Runs with PBE in SIESTA determine at which strain along [010] under uniaxial stress the band gap of NbVO5 (Pmn2_1) comes to 1.61 eV, within 0.01 eV. The underlying structures come from a prior relaxation with r2SCAN. Calculations are available only at -3, -2, -1 and 0 %.

A first run at -2 % gives 1.55 eV. The result falls short of the target, but one run cannot show the direction. A second run, at -3 %, yields 1.51 eV. The last step went the wrong way, so -1 %, on the other side, is next. It gives 1.60 eV. This is within tolerance of the target, 1.61 eV, and the search ends after three runs.